The target is a density of 1.2 g/cm³ for Au (bcc), within 0.9 g/cm³. The corresponding share of Au replaced by Na is located by a sequence of PBE calculations in VASP. Within the present scheme, calculations are possible exclusively at 0, 25, 50, 75 and 100 %.

A first calculation at 75 % gives 4.5 g/cm³. This is too high, and a single run does not show in which direction to move. A second run is therefore made at 25 %, giving 13.5 g/cm³. A linear estimate from the last two runs gives about 93 %. Since 100 % is the nearest available setting, it is used next, yielding 1.0 g/cm³. Since this is within the tolerance, the search terminates here, having required three runs.